Among 16 crystals of four elements, one with a formation energy of −2.612 eV/atom, within 0.100 eV/atom, was sought. Candidates were calculated one after another with PBE, using the unnamed code.

The following table lists the volume per atom of every candidate, as obtained in earlier calculations.

| candidate | structure | volume per atom (Å³) |
|---|---|---|
| Al2In2CoAu | R-3m | 20.024 |
| Sr2HfRuO6 | I4/m | 13.167 |
| MgZn2As2P4 | P-42m | 21.550 |
| AlGaAg2Se4 | Ama2 | 25.864 |
| MgAu2SiS4 | Pmn2_1 | 23.391 |
| Mg6TeSe4S | P3m1 | 27.400 |
| ZrGa2WO8 | Amm2 | 18.672 |
| La4NiS6O | P6_3mc | 21.951 |
| ZrHfMo2Si4 | Pmm2 | 16.528 |
| Y2TiNiO6 | P2_1/c | 11.408 |
| AlIn3Sb2P2 | Amm2 | 29.578 |
| Li2MgNb2O7 | I4/mmm | 11.790 |
| In3SbAsP | Cmc2_1 | 25.606 |
| ZnCrAlS4 | Imma | 18.160 |
| Zr2FeCuO6 | R3 | 12.030 |
| IrRu7Si6Ge2 | Pm | 14.040 |

The choice of candidates followed earlier results for crystals of four elements, in which a larger volume per atom mostly came with a higher formation energy.

For the first candidate, AlGaAg2Se4, the result was −0.462 eV/atom. Too high. The search moved to a smaller volume per atom and chose Sr2HfRuO6, at 13.167 Å³, which gave −2.552 eV/atom. The crystal therefore met the requirement, and the search stopped here.